Among 14 cadmium-doped crystals, a substitution energy of 1.038 eV (tolerance 0.200 eV) is sought. Each candidate is calculated in turn with r2SCAN using VASP. Previously calculated distance to the site's neighbours for each candidate:

| candidate | crystal structure | defect | mean distance to neighbours (Å) |
|---|---|---|---|
| ZnSiAs2 | I-42d | Cd-doped, cell of 32 atoms | 2.58 |
| GaN | zinc blende | Cd-doped, cell of 32 atoms | 2.18 |
| Cu3PTe4 | I-42m | Cd-doped, cell of 32 atoms | 2.83 |
| AlGa2As3 | P6_3mc | Cd-doped, cell of 36 atoms | 2.60 |
| Y4As2S3 | P-6m2 | Cd-doped, cell of 27 atoms | 2.71 |
| MgCuP | Pnma | Cd-doped, cell of 24 atoms | 2.60 |
| BiVO4 | I4_1/amd | Cd-doped, cell of 36 atoms | 2.45 |
| Ga4Sb3P | P-43m | Cd-doped, cell of 32 atoms | 2.71 |
| NaCu2 | cubic Laves | Cd-doped, cell of 24 atoms | 2.65 |
| LiAuSn2 | P-3m1 | Cd-doped, cell of 36 atoms | 2.99 |
| In | I4/mmm | Cd-doped, cell of 27 atoms | 3.31 |
| ZrAg5Sn2 | Pmm2 | Cd-doped, cell of 32 atoms | 2.98 |
| TiNbAlC | P-6m2 | Cd-doped, cell of 32 atoms | 3.00 |
| Y3InN4 | R-3m | Cd-doped, cell of 32 atoms | 2.48 |

Trend from earlier results, limited to cadmium-doped crystals: larger distance to the site's neighbours, mostly lower substitution energy. Candidates are picked accordingly. The first candidate is Cd-doped Y4As2S3, with a calculated substitution energy of 4.708 eV. The result exceeds the target. Next is a crystal with a larger distance to the site's neighbours, Cd-doped In (3.31 Å), which gives 0.132 eV. The value is below the target, so Cd-doped TiNbAlC comes next. Its distance to the site's neighbours, 3.00 Å, is smaller, and its result is 1.152 eV. This crystal meets the criterion, so no further candidates are checked.